For Al5GaAs6 (Pmm2), the biaxial strain in the (001) plane giving a mean nearest-neighbour distance of 2.470 Å within 0.003 Å is searched for, using PBE as implemented in VASP. The settings considered here are restricted to -3, -1.5, 0, +1.5 and +3 %.

The search is begun at 0 %, where 2.482 Å is found.

It is known that stretching a crystal usually moves its atoms apart. With the current value too high, the calculation was therefore repeated at −3 %, which yielded 2.456 Å.

A straight line through the last two runs reaches the target at about −1.4 %. The nearest available setting, −1.5 %, gives 2.469 Å.

This lies within the tolerance, and the search was concluded after three runs.